Among 11 copper interstitials in crystals that contain sulfur, one with a defect formation energy of 2.01 eV, within 0.06 eV, is sought. Candidates are calculated one at a time with r2SCAN in VASP.

Earlier calculations supply the maximum shift of a host atom of the candidates, which the table below collects.

| candidate | crystal structure | defect | max. shift of a host atom (Å) |
|---|---|---|---|
| Cd5Te4S | R3m | Cu interstitial, cell of 31 atoms | 0.2 |
| PbS | rock salt | Cu interstitial, cell of 33 atoms | 0.3 |
| NaYS2 | R-3m | Cu interstitial, cell of 29 atoms | 0.3 |
| GaCuS2 | I-42d | Cu interstitial, cell of 33 atoms | 0.2 |
| MgZnCd4S6 | P3m1 | Cu interstitial, cell of 37 atoms | 0.2 |
| ZnCdHgS3 | P3m1 | Cu interstitial, cell of 25 atoms | 0.7 |
| ThSO | P4/nmm | Cu interstitial, cell of 25 atoms | 0.1 |
| YTlS2 | R-3m | Cu interstitial, cell of 29 atoms | 0.6 |
| ZnS | wurtzite | Cu interstitial, cell of 37 atoms | 0.1 |
| Zn2CdSeS2 | I-4m2 | Cu interstitial, cell of 31 atoms | 0.1 |
| MgZn2S3 | I-4m2 | Cu interstitial, cell of 31 atoms | 0.1 |

The choice is guided by earlier results for copper interstitials in crystals that contain sulfur, in which the defect formation energy is mostly lower where the maximum shift of a host atom is larger.

The first candidate is the Cu interstitial in NaYS2, with a defect formation energy of 2.26 eV. Too high. Moving to a larger maximum shift of a host atom, the next candidate is the Cu interstitial in YTlS2 (0.6 Å), which gives 1.98 eV. This is the crystal in question, and no further candidates need be examined.